### Searching crystals that contain zirconium for a wanted band gap

This search goes through 12 crystals that contain zirconium to find a band gap of 5.0 eV, within 0.2 eV. We calculate the band gap with PBEsol in SIESTA 5.4.2 for one crystal at a time. Before these calculations, the crystal structures were relaxed with PBE.

The table below lists the mean atomic mass of each candidate, which is already known:

```json
[
  {"candidate": "ZrTiPb2O6 (Pmm2)", "mean atomic mass (u)": 64.95},
  {"candidate": "SrCaZrTiO6 (P4/n)", "mean atomic mass (u)": 36.28},
  {"candidate": "LiZr4AlC2 (P-6m2)", "mean atomic mass (u)": 52.86},
  {"candidate": "ZrRuN2 (R-3m)", "mean atomic mass (u)": 55.08},
  {"candidate": "Ba2SrCaZr4O12 (I4/mmm)", "mean atomic mass (u)": 47.96},
  {"candidate": "ZrSi2O6 (C222)", "mean atomic mass (u)": 27.04},
  {"candidate": "Zr3HfO8 (P-4m2)", "mean atomic mass (u)": 48.35},
  {"candidate": "Zr3Hf2O10 (C2/m)", "mean atomic mass (u)": 52.71},
  {"candidate": "Zr2HfTiO8 (P-42m)", "mean atomic mass (u)": 44.73},
  {"candidate": "ZrGeO4 (I-4m2)", "mean atomic mass (u)": 37.98},
  {"candidate": "ZrSn2Pb3O9 (P-3m1)", "mean atomic mass (u)": 72.95},
  {"candidate": "KZr2BiSe6 (P4/mmm)", "mean atomic mass (u)": 90.44}
]
```

To choose among the candidates, the search uses what earlier results show for crystals that contain zirconium, namely that a higher mean atomic mass mostly comes with a smaller band gap.

1. The first candidate, LiZr4AlC2, gives 0.0 eV.
2. The result lies below the target. We therefore turn to ZrSi2O6, whose mean atomic mass of 27.04 u is lower, and obtain 5.1 eV.

This crystal is therefore the one the search looks for.